# Finding a match for a given maximum zone-centre phonon frequency without LO shift in crystals that contain tin

There are 13 crystals that contain tin. We need one with a maximum zone-centre phonon frequency without LO shift of 382 cm⁻¹ within 30 cm⁻¹. Each candidate is run separately with LDA in VASP.

From earlier calculations, the mean nearest-neighbour distance of every candidate is known. It is listed below.

```
candidate     structure  mean nearest-neighbour distance (Å)
Hg2Sn      antifluorite                                 2.95
ZrTiSn2O6          P4mm                                 2.02
SnS           rock salt                                 2.85
Ca2TiSnO6          I4/m                                 2.03
Si2GeSn           P-4m2                                 2.46
Si4GeSn5           Imm2                                 2.52
Mg2SiSnN4           I-4                                 1.87
SiGeSnN4         P2_1/m                                 1.80
Sr2ZrSnO6        P4/mmm                                 2.19
ZrSnO4             Cmmm                                 2.06
AgAu2Sn           P-6m2                                 2.73
GeSn2C             P3m1                                 2.31
Ba2ZrSnO6         Fm-3m                                 2.23
```

The choice follows a trend seen in earlier results. For crystals that contain tin, those with a larger mean nearest-neighbour distance mostly have a lower maximum zone-centre phonon frequency without LO shift.

Run 1 is ZrSnO4. The maximum zone-centre phonon frequency without LO shift comes out at 763 cm⁻¹.

Too high, so we look for a larger mean nearest-neighbour distance. Si2GeSn has 2.46 Å. It gives 379 cm⁻¹.

This is the crystal that was looked for. The search ends after two runs.